This section traces a search for the biaxial strain in the (100) plane at which the Fermi velocity of Sn (I4_1/amd) equals 12.95 ×10⁵ m/s, within 0.02 ×10⁵ m/s, based on r2SCAN calculations performed in VASP. No settings other than -0.8, 0, +0.8 and +1.6 % were considered in the runs.

Starting at -0.8 %, the result is 13.31 ×10⁵ m/s. A value that is too high at the very end of the range leaves only one direction open. The search accordingly moves to 0 %, where the result is 13.19 ×10⁵ m/s. From a linear estimate based on the last two runs, the target should lie near +1.60 %. A run at the nearest available setting, +1.6 %, gives 12.95 ×10⁵ m/s. With the result now inside the tolerance, the search ends. It required three runs in all.

Taken together, the runs described above are shown in the table that follows, in the order they were completed.

```
strain (%)  mean Fermi velocity (×10⁵ m/s)
-0.8                                 13.31
0                                    13.19
1.6                                  12.95
```